Using PBEsol in GPAW 26.7.0, we search for the pressure at which the volume per atom of OsAsP (Pmn2_1) equals 15.37 Å³ within 0.03 Å³. The available settings are limited to 0, 2, 4, 6 and 8 GPa.

The first run, at 0 GPa, gives 15.67 Å³.

It is known that pressure lowers the volume per atom. With the value too high, the next setting is 4 GPa, and it gives 15.37 Å³. That lies within tolerance of the target of 15.37 Å³. The search ends after two runs.